## Mean nearest-neighbour distance of ZnO (rock salt) as a function of thickness of a film with (001) faces

Calculations with SevenNet-0 in SevenNet are used to find the thickness of a film with (001) faces that brings the mean nearest-neighbour distance of ZnO (rock salt) to 2.153 Å within 0.001 Å. Only the following settings can be evaluated: 4.3, 8.5, 12.8 and 17.1 Å.

The starting point is 8.5 Å. The result there is 2.144 Å. The result lies below the target. To establish the direction, a second run is carried out at 4.3 Å, which yields 2.137 Å. The step proved to be in the wrong direction. A run at 12.8 Å, on the opposite side, yields 2.151 Å. As the last step was in the right direction but too small, the setting is advanced to 17.1 Å. The result is 2.153 Å. The result is close enough to the target, and the search stops after four runs.

For reference, the complete set of runs is tabulated below in the sequence in which they were carried out.

| thickness (Å) | mean nearest-neighbour distance (Å) |
|---|---|
| 8.5 | 2.144 |
| 4.3 | 2.137 |
| 12.8 | 2.151 |
| 17.1 | 2.153 |